## Adjustment of biaxial strain in its plane to set the band gap of BiSb3Te3Se3 (single layer)

The biaxial strain in its plane at which BiSb3Te3Se3 (single layer) has a band gap of 0.413 eV (tolerance 0.010 eV) is determined from a series of PBE calculations with VASP. The crystal structures were relaxed beforehand with PBEsol. Calculations are available only at -1.2, 0, +1.2 and +2.4 %.

The first run, at +1.2 %, gives 0.525 eV.

The value exceeds the target. One run does not show which way to go, so the next is at -1.2 %, giving 0.703 eV.

The straight line through the previous two results meets the target at roughly +2.7 %, so the next run is at +2.4 %, the closest setting available. It gives 0.419 eV.

This is within the tolerance of the target, and the search ends.

The following table lists all runs, ordered by time of execution.

| strain (%) | band gap (eV) |
|---|---|
| 1.2 | 0.525 |
| -1.2 | 0.703 |
| 2.4 | 0.419 |